**Finding a wanted maximum zone-centre phonon frequency without LO shift among crystals that contain cadmium**

I have 12 crystals that contain cadmium to choose from and want one with a maximum zone-centre phonon frequency without LO shift of 246.30 cm⁻¹, within 20.00 cm⁻¹. The maximum zone-centre phonon frequency without LO shift is calculated with PBEsol in the unnamed plane-wave code, candidate by candidate.

From earlier calculations I already know the mean nearest-neighbour distance of each candidate:

```
candidate   structure  mean nearest-neighbour distance (Å)
ZnCd        CsCl type                                2.854
Cd2SnS3         P-3m1                                2.737
MgCd3O4          P3m1                                2.104
MgCdH3F          Amm2                                1.930
CaCdBiF        P4/nmm                                2.694
CdSn4S5            I4                                2.742
ZnCd4Te4Se      I-4m2                                2.712
Cd6Te3SeS2       P31m                                2.614
CdTe         wurtzite                                2.809
MgCdPb2As4        I-4                                2.642
MgCdHgSe3        P3m1                                2.608
HgCdSe2          P3m1                                2.642
```

I choose the next candidate using a trend from earlier results: in crystals that contain cadmium, a larger mean nearest-neighbour distance mostly comes with a lower maximum zone-centre phonon frequency without LO shift.

The first candidate is MgCd3O4. Its maximum zone-centre phonon frequency without LO shift comes out as 555.69 cm⁻¹.

That is too high, so I turn to a crystal with a larger mean nearest-neighbour distance: Cd6Te3SeS2, whose mean nearest-neighbour distance is 2.614 Å. It gives 262.54 cm⁻¹.

With 262.54 cm⁻¹, Cd6Te3SeS2 meets the target of 246.30 cm⁻¹, and the search ends after two runs.